This section looks for the biaxial strain in the (001) plane that gives LaInCu2O4 (C2/m) a strain normal to the plane of 1.140 %, within 0.200 %. All runs use SevenNet-0 in SevenNet. Calculations are available only at -2, -1, +1 and +2 %.

Run 1 is at +1 % and gives -1.213 %.

A result that is too low calls for a change of setting. The change is chosen because a crystal that is stretched in a plane usually gets thinner across it. -2 % is taken next. It yields 2.400 %.

The last two runs define a straight line. It meets the target at about -1.0 %. The next run is at -1 %, the nearest available setting, and gives 1.237 %.

The tolerance is met. The search took three runs in total.